At which biaxial strain in the (010) plane does the band gap of Si2GeO6 (C222) reach 4.34 eV, within 0.01 eV? This question is answered by calculations with PBEsol in GPAW. Calculations can be carried out only at the following settings: 0, +1, +2 and +3 %.

We begin at +2 % and obtain 4.27 eV. The result falls short of the target. With only one run, the direction is not yet known, so +3 % is tried next, giving 4.17 eV. A straight line through the last two runs reaches the target at about +1.3 %. The nearest available setting is +1 %, which gives 4.35 eV. With this value the target of 4.34 eV is met within the tolerance, and the search is finished.

For reference, the following table summarises every run in the sequence in which it was performed.

```
strain (%)  band gap (eV)
2                    4.27
3                    4.17
1                    4.35
```